The search covers 11 crystals that contain magnesium and looks for a formation energy of -2.12 eV/atom, allowing 0.08 eV/atom. Candidates are calculated singly with PBEsol, using VASP.

The following table gives the volume per atom of the candidates, taken from calculations made earlier.

```
candidate	structure	volume per atom (Å³)
MgCu2SeS2	I-4m2	19.588
MgZnTe2	R-3m	24.333
LuY3Mg2	C2	27.686
Mg4Hf2SiGeN8	P1	12.570
MgZnO2	P-3m1	9.548
MgCu4O5	P6_3mc	11.275
MgNi4S6	R-3	14.203
MgZn3Cd4Te8	I-4m2	31.652
BaMgCdTeO6	F-43m	12.556
MgNi3Si	Pm-3m	14.604
MgZn2Te3	I-4m2	29.695
```

Earlier results for crystals that contain magnesium indicate that a larger volume per atom mostly goes with a higher formation energy, and the workflow uses this to choose among the candidates.

The first candidate is MgNi3Si, whose formation energy comes out as 0.06 eV/atom.

Since the result lies above the target, a crystal with a smaller volume per atom is taken next: MgZnO2, at 9.548 Å³, which gives -2.10 eV/atom.

The calculation for MgZnO2 gives -2.10 eV/atom, which meets the target. In total, two runs were needed.